Calculations with r2SCAN in VASP 6.6.1 are used to search 12 crystals of space group P3 for one whose formation energy comes to -2.298 eV/atom, allowing a deviation of 0.030 eV/atom, with one candidate calculated at a time.

The table below gives the mean nearest-neighbour distance of the candidates, taken from earlier calculations.

| candidate | mean nearest-neighbour distance (Å) |
|---|---|
| AlGaIn4N6 | 2.0057 |
| Na2SnBiAsS6 | 2.5196 |
| K2SnBiAsS6 | 2.5665 |
| Zn6Te4SeS | 2.4844 |
| Si2GeSnTe8 | 2.5496 |
| Si2GeSnO8 | 1.6761 |
| Hf3Ta3C2N | 2.2026 |
| Sc3Al3Ga3In2BN12 | 1.8975 |
| Zr2HfW3N6 | 2.0981 |
| Ta2WN3 | 2.0635 |
| Ta3Nb3C2N | 2.1696 |
| ZrHf2W3N6 | 2.0927 |

Previous results for crystals of space group P3 suggest a common trend: where the mean nearest-neighbour distance is larger, the formation energy is mostly higher as well, and the search draws on this.

The first candidate is Si2GeSnTe8, and its formation energy is calculated to be 0.207 eV/atom. Because the value exceeds the target, Si2GeSnO8 is tried next, since its mean nearest-neighbour distance of 1.6761 Å is smaller. It returns -2.300 eV/atom. This crystal is therefore the one that was sought, and the search ends here.